Calculations with PET-MAD-S 1.6 in UPET are made for one candidate after another, to find which of 14 crystals with the wurtzite structure has a maximum zone-centre phonon frequency without LO shift of 328 cm⁻¹ within 20 cm⁻¹. Earlier calculations give the volume per atom of each candidate, listed below.

| candidate | volume per atom (Å³) |
|---|---|
| GaN | 11.371 |
| InN | 15.545 |
| InSb | 34.968 |
| GaP | 20.238 |
| HgS | 26.161 |
| SiGe | 21.406 |
| WN | 11.844 |
| AlN | 10.407 |
| GaSb | 28.915 |
| ZnO | 11.802 |
| MgSe | 26.387 |
| CdS | 25.352 |
| AlSb | 29.544 |
| LiBr | 24.943 |

Earlier results for crystals with the wurtzite structure show that those with a larger volume per atom mostly have a lower maximum zone-centre phonon frequency without LO shift. This guides the choice of candidates.

The calculation for WN, the first candidate, gives a maximum zone-centre phonon frequency without LO shift of 707 cm⁻¹.

Since the result is too high, GaSb is chosen next for its larger volume per atom of 28.915 Å³. The result is 222 cm⁻¹.

A straight line through the last two results puts the target at a volume per atom of about 25.184 Å³. Of the candidates left, CdS comes nearest (25.352 Å³), and it gives 301 cm⁻¹.

A linear estimate places the target at a volume per atom of about 24.134 Å³. Among the remaining candidates, LiBr is nearest with 24.943 Å³, and its result is 338 cm⁻¹.

This matches the target of 328 cm⁻¹ within the tolerance, so the search is complete.